Tuning the basal-plane Drude plasma energy of Y2C (R-3m) through the strain along [0001] under uniaxial stress

Aim: find the strain along [0001] under uniaxial stress at which Y2C (R-3m) has a basal-plane Drude plasma energy of 2.887 eV, within 0.010 eV, using PBEsol in GPAW. We can run at -3, -1.5, 0, +1.5 and +3 % only.

A first run at 0 % yields 2.910 eV. This is above the target. With a single run the direction is unclear, so -1.5 % is tried next: 2.886 eV. This meets the target of 2.887 eV within tolerance, and no further runs are needed.